# The strain along [100] under uniaxial stress at which In2SiGeO7 (Cm) attains a specified transverse strain

This brief records a search for the strain along [100] under uniaxial stress that brings the transverse strain of In2SiGeO7 (Cm) to 0.502 %, to within 0.050 %, using SevenNet-l3i5+D3(BJ) as implemented in SevenNet 0.13.0. Calculations are available only at the following settings: -1.5, -0.75, +0.75 and +1.5 %.

The first run, at -0.75 %, gives 0.235 %.

At this stage the result is too low. It is known that a crystal that is stretched in one direction usually shrinks across it. The search therefore moves to -1.5 %, where the value is 0.473 %. This lies within the tolerance, and the search ends here.